The task: among 12 crystals that contain arsenic, find one with a minimum direct gap of 1.9 eV, give or take 0.1 eV. Each candidate is calculated separately with PBE+D3(BJ), using VASP 6.6.1.

Earlier calculations give the formation energy for each candidate, as listed here.

| candidate | structure | formation energy (eV/atom) |
|---|---|---|
| Al2AsP | P-4m2 | -0.490 |
| Mg4AsI5 | I4/mmm | -1.010 |
| SiGe5AsP5 | Cm | -0.032 |
| CaAsTe3 | R-3 | -0.510 |
| Sb4AsTe4Br | Cm | -0.134 |
| ScAsTe2Se | R3m | -0.727 |
| GaAs | zinc blende | -0.309 |
| As4P3Cl3 | Pc | -0.106 |
| NbAsO4 | Pmn2_1 | -1.937 |
| Ca4AsI5 | I4/mmm | -1.693 |
| AsPI4N2 | Cm | -0.081 |
| SbAsI6 | R3 | -0.594 |

To choose the next candidate, we use a trend from earlier results for crystals that contain arsenic: where the formation energy is higher, the minimum direct gap is mostly smaller.

We start with SiGe5AsP5, which gives 0.4 eV. Being below the target, the result points to a lower formation energy. For Mg4AsI5 (formation energy -1.010 eV/atom), the calculation gave 1.3 eV. From the last two results, a straight line points to a formation energy of about -1.662 eV/atom. Among those left, Ca4AsI5 is closest with -1.693 eV/atom. The calculation gives 1.9 eV. That matches the target of 1.9 eV, so the search ends with this crystal.